At which pressure does Cs2AgBiBr6 (Fm-3m) reach an elastic constant C11 of 56 GPa, to within 2 GPa? This is settled by PBEsol calculations run in VASP 6.6.1. Of all possible settings, only 0, 1, 2 and 4 GPa can be used in a run.

Starting point 0 GPa yields 46 GPa. With the starting run at the edge of the range and its value too low, all remaining candidates lie on one side. Result for 2 GPa: 68 GPa. Fitting a straight line to the last pair of runs points to about 0.9 GPa. At 1 GPa, the nearest setting on offer, the result is 57 GPa. That is within tolerance, so the search stops here.

All runs described above are listed below in the order they were made.

| pressure (GPa) | C11 (GPa) |
|---|---|
| 0 | 46 |
| 2 | 68 |
| 1 | 57 |